This section searches 11 films that contain copper for a surface energy of 0.725 J/m² within 0.050 J/m², calculating one candidate at a time with PET-MAD-S 1.6 in UPET 0.3.1.

For each candidate, the table below gives the mean nearest-neighbour distance obtained in previous calculations.

| candidate | crystal structure | film | mean nearest-neighbour distance (Å) |
|---|---|---|---|
| NiCuAgSn(110) | F-43m | 4.4 Å | 2.610 |
| CuPt(11-20) | WC type | 5.5 Å | 2.535 |
| ThCu2Si2(100) | I4/mmm | 4.1 Å | 2.495 |
| Cu2As(001) | P4/nmm | 17.8 Å | 2.487 |
| ZnCu2Hg(110) | Pmmm | 4.3 Å | 2.577 |
| Cu2GeSe2S(100) | Imm2 | 11.7 Å | 2.285 |
| ScCu2IN2(11-20) | P-6m2 | 9.7 Å | 2.100 |
| AlCu3(100) | Pmmn | 6.4 Å | 2.553 |
| GaCuSeS(11-20) | P3m1 | 3.9 Å | 2.272 |
| CuAgS(010) | Cmcm | 10.1 Å | 2.274 |
| CuSbS2(010) | Pnma | 9.6 Å | 2.290 |

For films that contain copper, previous calculations indicate that the surface energy is mostly higher where the mean nearest-neighbour distance is larger. The candidates are selected on this basis. The first candidate is ZnCu2Hg(110), whose surface energy comes out as 0.911 J/m². Since the value is too high, the search moves to a smaller mean nearest-neighbour distance and takes CuPt(11-20) (2.535 Å), which yields 2.089 J/m². The result for CuPt(11-20) moved away from the target, contrary to the rule of thumb, so the mean nearest-neighbour distance alone does not determine the outcome. The search continues. Being above the target, the result points to a crystal with a smaller mean nearest-neighbour distance. For ScCu2IN2(11-20), with 2.100 Å, the calculation gives 0.519 J/m². The value lies below the target. Choosing a larger mean nearest-neighbour distance, the next candidate is GaCuSeS(11-20) at 2.272 Å, giving 0.205 J/m². Against the expected tendency, GaCuSeS(11-20) lies further from the target than the previous candidate. The mean nearest-neighbour distance is thus not the only factor, and the search goes on. Being below the target, the result points to a crystal with a larger mean nearest-neighbour distance. For Cu2As(001), with 2.487 Å, the calculation gives 0.748 J/m². With this result the search among the crystals is complete, after five runs.